# Determination of the biaxial strain in the (10-10) plane at which Si9Ge5 (R3m) attains a specified strain normal to the plane

A value of the biaxial strain in the (10-10) plane is sought for which Si9Ge5 (R3m) has a strain normal to the plane of −0.3 %, within 0.1 %. The strain normal to the plane is calculated with Tersoff using LAMMPS 22 Jul 2025. The available settings are restricted to -1, -0.5, +0.5 and +1 %.

A first calculation is made at −1 %, with the result 0.6 %.
Because a crystal that is stretched in a plane usually gets thinner across it, a value that is too high indicates on which side the search should continue. Accordingly, +0.5 % is tried next, and −0.3 % is obtained.
The result agrees with the target, −0.3 %, to within the tolerance. The search is therefore stopped.